## Determination of the biaxial strain in the (001) plane at which Hf4Al6CuAu (C2/m) attains a specified volume per atom

For Hf4Al6CuAu (C2/m), the biaxial strain in the (001) plane is to be found at which the volume per atom equals 16.949 Å³ within 0.020 Å³. Runs are made with PET-OMat-S in UPET. The available settings are restricted to -0.5, 0, +0.5 and +1 %.

The first run, at 0 %, gives 17.062 Å³. Because stretching a crystal usually gives it more volume, a value that is too high indicates on which side the search should continue. Accordingly, -0.5 % is tried next, and 16.943 Å³ is obtained. The target of 16.949 Å³ is thus reached within the tolerance, and the search ends here.